The lattice parameter c of ZrTa4C5 (R-3m) is to be brought to 38.7147 Å, within 0.0200 Å, by choice of the pressure. Runs at several settings are calculated with MACE-MPA-0 in MACE. Only the settings 0, 5, 10 and 15 GPa can be used for the runs.

At 0 GPa, a value of 39.1882 Å is found in the first run.

It is known that pressure usually shortens the lattice parameters. With the current value too high, the search was therefore moved to 5 GPa, which gave 39.0187 Å.

A straight line through the last two runs reaches the target at about 14.0 GPa. The nearest available setting, 15 GPa, gives 38.7147 Å.

With this, the target of 38.7147 Å is met within the tolerance, and the search is ended.